# Mean nearest-neighbour distance of Ti (hcp) as a function of biaxial strain in the (0001) plane

The biaxial strain in the (0001) plane at which the mean nearest-neighbour distance of Ti (hcp) reaches 2.8877 Å, within 0.0006 Å, is sought by calculations with MEAM in LAMMPS 22 Jul 2025. Runs are restricted to 0, +0.8, +1.6 and +2.4 %.

The initial calculation is performed at 0 % and yields 2.8956 Å.

+1.6 % was chosen next and gave 2.8874 Å. It was selected because the first run, made at an extreme setting, gave a value that was too high, which leaves only the settings on one side.

The target of 2.8877 Å is thereby met within the tolerance. No further runs are needed.